Using RPBE in GPAW 26.7.0, the minimum direct gap is calculated candidate by candidate until one of the 12 crystals that contain aluminium comes within 0.09 eV of 3.12 eV. These calculations start from structures that had already been relaxed with PBE. For each candidate, the table gives the mean atomic mass, which is known beforehand.

| candidate | mean atomic mass (u) |
|---|---|
| GaAlN2 (P-4m2) | 31.2 |
| Sc2AlInO6 (R3) | 32.8 |
| CsAlTeSe (Fmmm) | 91.6 |
| AlInO3 (C2/m) | 38.0 |
| AlGaInN3 (Cm) | 42.3 |
| TaAlPb2O6 (Pmm2) | 71.8 |
| AlGaCd3SnO8 (Cm) | 48.6 |
| ScAlGaInO6 (R3) | 35.2 |
| AlGaIn4P6 (Pm) | 61.8 |
| Al2GaN3 (Pm) | 27.6 |
| Al3Ga2InN6 (Cm) | 34.9 |
| Al4GaSb5 (I-4) | 78.6 |

For crystals that contain aluminium, earlier results suggest that the minimum direct gap is mostly smaller where the mean atomic mass is higher. Candidates are chosen with this in mind.

1. First in line is Sc2AlInO6, with a minimum direct gap of 3.77 eV.
2. That is too high, so a crystal with a higher mean atomic mass comes next: AlGaCd3SnO8, with 48.6 u. It gives 0.79 eV.
3. Following a straight line through the previous two results, a mean atomic mass of about 36.2 u should hit the target. The candidate nearest to that is ScAlGaInO6 (35.2 u), giving 3.10 eV.

That makes it the crystal sought, and the search stops after three runs.